Control of density in CaF2 (fluorite) by biaxial strain in the (001) plane

The task is to find the biaxial strain in the (001) plane at which CaF2 (fluorite) has a density of 3.17 g/cm³, to within 0.01 g/cm³. Calculations with PBEsol, run in Quantum ESPRESSO, are used for this. For this question, the available settings are -1, 0, +1 and +2 % only.

At 0 %, the starting point, the result is 3.26 g/cm³. The current value is too high, and stretching a crystal usually lowers its density. Accordingly, +1 % is chosen next. It gives 3.21 g/cm³. The last two results, joined by a straight line, meet the target at about +1.8 %. At +2 %, the available setting closest to this, the result is 3.17 g/cm³. The target is reached at +2 %, with 3.17 g/cm³, after three runs in total.